The question is which of 15 crystals that contain sulfur has a density of 5.1 g/cm³, within 0.1 g/cm³. To answer it, the density is calculated with PBEsol in SIESTA, one candidate after the other.

The table below lists the mean atomic mass of each candidate, which is already known.

```
candidate   structure  mean atomic mass (u)
Zn4HgSeS4         R3m                    67
Lu2CdS4        spinel                    84
Zn2CdHgS4       P-42m                    72
CdS          wurtzite                    72
Li2SO          P6_3mc                    15
Na2SrGeS4       I-42m                    42
Zr2SN2       P6_3/mmc                    49
MgZn4PbS6         R3m                    57
BaRuSO2        P4/mmm                    60
LiNbS3           Amm2                    39
K2TaAgS4         Fddd                    62
Ti2GeSnS6      P4/mmm                    48
Zn2Hg2SnS5       Imm2                    81
Pb5Te4S        I4/mmm                   158
Zn3HgS4            Pm                    66
```

Within crystals that contain sulfur, those with a higher mean atomic mass have mostly shown a higher density in earlier results, and this guides the search.

The first candidate is K2TaAgS4, and its density comes out as 3.8 g/cm³.

The result lies below the target. The next candidate therefore has a higher mean atomic mass: Lu2CdS4, at 84 u, which gives 5.9 g/cm³.

Since the value is too high, we turn to Zn4HgSeS4, with a lower mean atomic mass of 67 u. The result is 5.2 g/cm³.

This is the crystal that was sought, and no further candidates need to be checked.